We look for the pressure at which Au (fcc) has a volume per atom of 16.78 Å³, within 0.03 Å³, using MS2 in VASP 6.6.1. The set of possible settings is limited to 0, 1.5, 3, 4.5 and 6 GPa.

We start at 0 GPa and obtain 16.91 Å³. Our value is too high. It is known that pressure lowers the volume per atom. Following that, we try 1.5 GPa and obtain 16.78 Å³. This is within the tolerance, so the search ends here.